# Finding the biaxial strain in the (010) plane that gives Ge2SnSe3 (C2/m) a chosen volume per atom

This section searches for the biaxial strain in the (010) plane that brings the volume per atom of Ge2SnSe3 (C2/m) to 24.412 Å³, to within 0.030 Å³, using MACE-MPA-0 calculations in MACE 0.3.16. Only the settings 0, +0.75, +1.5 and +2.25 % are available for runs.

The search starts at 0 %, with a result of 24.219 Å³.

Here the value is too low, and stretching a crystal usually gives it more volume. This points to +0.75 % as the next setting, which yields 24.429 Å³.

This is close enough to the target to fall within the tolerance, and the search finishes with two runs.

An interpolation between the runs places the exact value of 24.412 Å³ at about +0.689 %.